A search among crystals with the wurtzite structure for a given minimum direct gap

To find a crystal among 12 crystals with the wurtzite structure whose minimum direct gap equals 7.349 eV within 0.300 eV, we calculated the minimum direct gap candidate by candidate using G0W0@PBEsol in VASP 6.6.1. Prior to these calculations, the crystal structures were relaxed with PBEsol. The mean atomic mass of each candidate is already known and is listed in the following table.

```
candidate  mean atomic mass (u)
ZnSe                      72.18
BeS                       20.54
CdS                       72.23
AlN                       20.49
LiI                       66.92
CuH                       32.28
BeO                       12.51
LiBr                      43.42
BeTe                      68.31
MgO                       20.15
LiF                       12.97
AlP                       28.98
```

For crystals with the wurtzite structure, a higher mean atomic mass has mostly been found alongside a smaller minimum direct gap in earlier results, which informed the order in which candidates were examined. The initial calculation, for LiF, gives 12.014 eV. The value exceeds the target, and we therefore selected LiBr, whose mean atomic mass of 43.42 u is higher. Its calculation gives 7.483 eV. With agreement within the tolerance, this crystal is the one sought, found after two runs.